Let's search 14 crystals that contain strontium for one whose formation energy comes to -1.389 eV/atom, within 0.100 eV/atom, calculating one candidate at a time with TM in VASP. Already known for each candidate is its mean atomic mass, shown below.

\begin{tabular}{lrr}
\hline
candidate & structure & mean atomic mass (u) \\
\hline
SrPt2O6 & P-31m & 63.75 \\
SrO & P6\_3/mmc & 51.81 \\
Sr2TiRuO6 & Fm-3m & 42.02 \\
SrReF6 & R-3m & 48.48 \\
SrCu2O2 & I4\_1/amd & 49.34 \\
SrSiAs2 & I-42d & 66.39 \\
SrBiAsS6 & P312 & 62.65 \\
Sr3Ga2S6 & I4/mmm & 54.06 \\
SrPd2O6 & P-31m & 44.05 \\
SrTiGaIr & F-43m & 99.36 \\
SrSc2ZrO6 & P4/mmm & 36.48 \\
Sr4WMoO8 & Cmmm & 54.16 \\
SrZnSi & P6\_3/mmc & 60.36 \\
SrAs2S6 & P-31m & 47.76 \\
\hline
\end{tabular}

Going by earlier results for crystals that contain strontium, those whose mean atomic mass is higher mostly have a formation energy that is higher. That steers the next pick.

Our first calculation is for SrReF6, which comes to -2.803 eV/atom. This undershoots. The search turns to SrSiAs2, whose mean atomic mass is higher at 66.39 u. The result is -0.660 eV/atom. A linear estimate from the last two results suggests a mean atomic mass of roughly 60.30 u. The nearest remaining candidate is SrZnSi, with 60.36 u, and it gives -0.431 eV/atom. That didn't go as expected. With SrZnSi we landed further from the target, so clearly the mean atomic mass isn't all that matters. To bring the value down I chose SrCu2O2, with a lower mean atomic mass (49.34 u). It gives -1.372 eV/atom. That matches -1.389 eV/atom, so the search ends here after four runs.